This search asks at which biaxial strain in the (0001) plane ZnS (P3m1) reaches a mean nearest-neighbour distance of 2.3432 Å, within 0.0020 Å. VASP 6.6.1 with PBE supplies the values. Only the settings -2.4, -1.2, 0, +1.2 and +2.4 % are available for a run, and the search stays within them.

The search begins at −2.4 %, which gives 2.3276 Å. At this point the value is too low. The next run uses 0 %, because stretching a crystal usually moves its atoms apart, and it gives 2.3579 Å.

The last two runs, joined by a straight line, point to about −1.2 %. At −1.2 %, the nearest available setting, we find 2.3421 Å. This meets the target of 2.3432 Å within the tolerance, after three runs in total.